### Finding the pressure that gives Zr2Hf5N7 (C2/m) a chosen lattice parameter c

The question was at which pressure the lattice parameter c of Zr2Hf5N7 (C2/m) reached 7.7555 Å, within 0.0050 Å. We answered it with PET-OMAD-S calculations in UPET. Runs were possible only at 0, 3, 6 and 9 GPa.

The search began at 0 GPa, which gave 7.8282 Å. The current value was too high. The next step followed from the fact that pressure usually shortens the lattice parameters. We chose 6 GPa. It gave 7.7708 Å. A straight line through the last two runs reached the target at about 7.6 GPa. The nearest available setting was 9 GPa. It gave 7.7436 Å. We stopped here. The neighbours 6 GPa and 9 GPa gave results on either side of the target of 7.7555 Å, but both fell outside the tolerance. The closer was 9 GPa, at 7.7436 Å. Interpolating linearly between them gave roughly 7.7 GPa.